### Finding the isotropic strain that gives Zn (hcp) the shortest interatomic distance I want

The question is at which isotropic strain the shortest interatomic distance of Zn (hcp) reaches 2.678 Å, within 0.005 Å, and PBEsol calculations in the unnamed code are used to find it. Runs are only possible at -3, -1.5, -1, -0.5, 0, +0.5, +1.5, +2, +2.5 and +3 %, so the answer has to come from one of those settings.

At -3 %, the first result is 2.535 Å. The value so far is too low, and since stretching the lattice lengthens the bonds, the next setting to try is -1.5 %, which gives 2.574 Å.

Following a linear estimate based on the last two runs, the target lies near +2.50 %. The nearest available choice, +2.5 %, gives 2.678 Å. That meets the target within the tolerance, so we can stop here.